Which share of Ge replaced by Si brings the density of TiVGe2 (Pmm2) to 5.26 g/cm³, give or take 0.10 g/cm³? The calculations below, done with PBE in CP2K, settle it. As for the grid, it covers 0, 25, 50, 75 and 100 % and nothing in between, since no other settings could be run.

First try: 75 %, which gives 5.09 g/cm³.
To see which way to go from a value that is too low, a second run at 25 % is needed. It gives 6.06 g/cm³.
The target lies between the results at 25 % and 75 %, so the next run is at 50 %, in between. It gives 5.58 g/cm³.
The search ends without a match. Results for 50 % and 75 % bracket 5.26 g/cm³, yet both miss the tolerance. Of the two, 75 % is closer (5.09 g/cm³). A linear estimate puts the target at about 66 %.